We want to find, among 14 films that contain zirconium, one whose ionisation energy is 7.425 eV to within 0.100 eV. Each candidate is calculated in turn with PBE in CP2K. The geometries used here come from an earlier relaxation with PBEsol.

The following table gives the band gap of the candidates, as found in earlier calculations.

| candidate | crystal structure | film | band gap (eV) |
|---|---|---|---|
| ZrO2(010) | P2_1/c | 10.4 Å | 2.1 |
| MgZr2O5(001) | Cmcm | 5.2 Å | 3.6 |
| ZrSiC2(10-10) | P6_3mc | 14.2 Å | 0.2 |
| Zr5S2O8(101) | – | 15 Å, S at the surface | 2.2 |
| ZrHfSe4(100) | I-4m2 | 10.5 Å | 0.5 |
| Li2ZrN2(10-11) | P-3m1 | 10.0 Å | 1.3 |
| ZrSeO(001) | P2_13 | 11.6 Å | 1.5 |
| ZrTiO4(100) | I-4m2 | 3.9 Å | 3.6 |
| Zr5Ti5S2O18(100) | – | 10 Å, S at the surface | 2.3 |
| Zr5Si5Se4O16(001) | – | 13 Å, Se at the surface | 0.4 |
| Zr5Si5S4O16(001) | – | 13 Å, S at the surface | 1.4 |
| ZrCdN2(10-10) | R-3m | 3.8 Å | 0.2 |
| ZrHfS4(010) | P2_1/m | 7.5 Å | 1.2 |
| ZrHfO4(010) | Pc | 15.7 Å | 3.8 |

For films that contain zirconium, a larger band gap mostly goes with a higher ionisation energy, as earlier results show. We use this to choose among the candidates.

Starting with Zr5Ti5S2O18(100), we obtain 7.299 eV.

The value lies below the target, so the next candidate should have a larger band gap. We choose MgZr2O5(001) (3.6 eV) and obtain 5.470 eV.

With MgZr2O5(001) the result moved away from the target, so the band gap does not account for everything. Being below the target, this points to a larger band gap, so we try ZrHfO4(010) at 3.8 eV. It yields 7.437 eV.

The result agrees with 7.425 eV within the tolerance, so this is the crystal that was sought.